To find which of 14 films that contain potassium reached an ionisation energy of 4.47 eV, within 0.20 eV, candidates were calculated singly with HSE06@PBE in GPAW. The structures used here had first been relaxed with PBEsol.

The band gap of the candidates had been calculated before, and the values appear in the table below.

| candidate | crystal structure | film | band gap (eV) |
|---|---|---|---|
| RbKCl2(110) | – | 9 Å, Rb at the surface | 5.606 |
| RbKPtC2(11-20) | – | 10 Å, Rb at the surface | 1.582 |
| KNa2H3S3(100) | – | 11 Å, K at the surface | 3.897 |
| RbK2Cl3(110) | I4/mmm | 9.5 Å | 6.146 |
| K2BrCl(11-20) | R-3m | 9.0 Å | 5.225 |
| K4TeC4S3N4(010) | – | 13 Å, Te at the surface | 4.625 |
| Rb2K3Bi5S10(11-20) | – | 10 Å, Rb at the surface | 1.865 |
| K3Sb(110) | Fm-3m | 11.9 Å | 0.866 |
| CsKPtC2(11-20) | – | 10 Å, Cs at the surface | 1.710 |
| KSr2AsI2(11-20) | P-6m2 | 4.5 Å | 1.819 |
| CsKBr2(11-20) | P-3m1 | 4.7 Å | 5.448 |
| KTlCl2(10-10) | P-3m1 | 7.5 Å | 4.644 |
| KNaSe(110) | half-Heusler | 7.7 Å | 2.589 |
| KBrO4(001) | I4_1/a | 13.0 Å | 5.196 |

Earlier results for films that contain potassium showed that those with a larger band gap mostly had a higher ionisation energy, and this guided the choice.

The first candidate was KTlCl2(10-10), with an ionisation energy of 6.79 eV.

Too high, and the search moved to a smaller band gap, choosing KNaSe(110) (2.589 eV), which gave 4.60 eV.

With that result, the search had found its crystal after two runs.